### Tuning the lattice parameter a of NbN (NiAs type) by share of Nb replaced by Ta

Here we look for the share of Nb replaced by Ta at which the lattice parameter a of NbN (NiAs type) equals 2.9450 Å, within 0.0008 Å, based on HSE06 calculations in the unnamed code. Runs are available only at the following settings: 0, 16.7, 50, 83.3 and 100 %.

Starting at 50 %, the calculation gives 2.9466 Å. Too high so far. To find out which way to move, a second run is done at 16.7 %, with a result of 2.9500 Å. The result got further from the target, so the next try is at 100 %, on the other side, with a result of 2.9402 Å. The target lies between the results at 50 % and 100 %, so the next run is at 83.3 %, between the two. It gives 2.9427 Å. Between 50 % and 83.3 % there is no available setting, and neither of them comes within the tolerance of the target. The target, 2.9450 Å, still lies between their two results. The closer of the pair is 50 %, at 2.9466 Å, and a straight-line estimate places the target at about 64 %.

The table below lists all of these runs in the order in which they were made.

| share replaced (%) | a (Å) |
|---|---|
| 50 | 2.9466 |
| 16.7 | 2.9500 |
| 100 | 2.9402 |
| 83.3 | 2.9427 |